I have 8 crystals that contain aluminium to choose from, and I want one with a Young's modulus of 370.2 GPa within 7.0 GPa. I compute the Young's modulus for one candidate at a time, with rev-vdW-DF2 in CP2K 2026.2.

Before choosing, I collected the volume per atom of each candidate from earlier calculations, as shown in the following table.

| candidate | volume per atom (Å³) |
|---|---|
| Al3AsP2 (I-4m2) | 21.6 |
| YAlN2 (R-3m) | 11.6 |
| YAl2InN4 (P-42m) | 13.6 |
| Mg2AlIn (P2/m) | 22.3 |
| AlP (wurtzite) | 20.8 |
| Sc2AlN3 (P-3m1) | 10.4 |
| Al2Cu (antifluorite) | 16.1 |
| Al2TeSe (R3m) | 28.4 |

For crystals that contain aluminium, the Young's modulus is mostly lower where the volume per atom is larger, according to earlier results. This guided my choice. Starting with Al3AsP2, I get 112.6 GPa for the Young's modulus. Since the result is too low, I moved to Sc2AlN3, whose volume per atom is smaller at 10.4 Å³. The result is 369.0 GPa. This crystal meets the target of 370.2 GPa, and I stopped the search here.